Finding the strain along [010] under uniaxial stress that gives LuYSi2O7 (C2) a wanted volume per atom

We look for the strain along [010] under uniaxial stress that brings the volume per atom of LuYSi2O7 (C2) to 13.17 Å³, allowing a deviation of 0.01 Å³. The runs are PBE calculations carried out in CP2K 2026.2. Calculations are available only at 0, +0.75, +1.5 and +2.25 %, so the answer has to be chosen from among these settings.

At +0.75 %, the first run gives a value of 13.10 Å³. The result up to now is too low. It is known that stretching a crystal usually gives it more volume, so the setting should be changed in that sense, and we therefore try +1.5 %, obtaining 13.13 Å³. A linear estimate based on the last two runs gives about +2.50 %. The nearest possible setting, +2.25 %, yields 13.17 Å³. This is within the tolerance, so the search ends here after three runs.

The table below lists every run described above, in the order in which it was carried out.

```
strain (%)  volume per atom (Å³)
0.75                       13.10
1.5                        13.13
2.25                       13.17
```